Screening crystals that contain tungsten for a target density of states near the Fermi level

We search 12 crystals that contain tungsten for a density of states near the Fermi level of 0.35 states/eV per atom, within 0.03 states/eV per atom, running PBEsol in the unnamed code on a single candidate at each step. The table below lists the known mean atomic mass for every candidate.

\begin{tabular}{lrr}
\hline
candidate & structure & mean atomic mass (u) \\
\hline
TaIrWMo & F-43m & 163.24 \\
TiWCO & R3m & 64.93 \\
PtRuW2 & Pmm2 & 165.96 \\
NbWSi2C4 & P3m1 & 47.62 \\
WMoGeC & P3m1 & 91.11 \\
Al5RuW2 & P4/mmm & 75.46 \\
KWO3 & cubic perovskite & 54.19 \\
TiWC & Cmmm & 81.24 \\
AlW7 & Cmmm & 164.23 \\
Ta2W & I4/mmm & 181.91 \\
AgIrWMo & Pmm2 & 144.97 \\
HfW2N & Cmmm & 140.04 \\
\hline
\end{tabular}

For crystals that contain tungsten, earlier results indicate that the mean atomic mass and the density of states near the Fermi level mostly rise together. The search therefore picks candidates by their mean atomic mass.

1. The first candidate is PtRuW2, with a density of states near the Fermi level of 0.75 states/eV per atom.
2. The result lies above the target. We move to a lower mean atomic mass and take WMoGeC (91.11 u), which yields 0.37 states/eV per atom.

This meets the target of 0.35 states/eV per atom, and the search stops after two runs.